### Candidates for a target electron affinity among films that contain silicon

Sought: a crystal, out of 11 films that contain silicon, whose electron affinity is within 0.100 eV of 4.352 eV. Method: WC. Program: SIESTA 5.4.2. One candidate per run.

Values of the band gap from earlier calculations are given for each candidate in the table below.

```
candidate       crystal structure                               film  band gap (eV)
Si3F(111)                       –   10 Å, H-capped, F at the surface           0.83
SiGe(110)             zinc blende                   11.9 Å, H-capped           0.99
Si3Br(111)                      –  10 Å, H-capped, Br at the surface           0.79
Si3H(111)                       –   10 Å, H-capped, H at the surface           1.05
Y2Si3N4O3(100)            P-42_1m                              3.8 Å           2.69
Si7C(11-20)                  P3m1                              3.6 Å           0.71
Si3N4(0001)                P6_3/m                              5.9 Å           2.19
Si3Sn(100)                 Pmn2_1                    4.0 Å, H-capped           1.97
SiGe2Sn(11-20)                R3m                    8.2 Å, H-capped           1.04
Si3Cl(111)                      –  10 Å, H-capped, Cl at the surface           0.86
SnSiO4(010)                  Cmmm                              6.4 Å           1.36
```

Trend for films that contain silicon from earlier results: larger band gap, mostly smaller electron affinity. The search follows this trend. Si3H(111) is taken first. Result: 3.779 eV. This is too low, so a crystal with a smaller band gap is next: Si7C(11-20), with a band gap of 0.71 eV. It gives 4.312 eV. This is within the tolerance of the target, so this crystal is the one sought.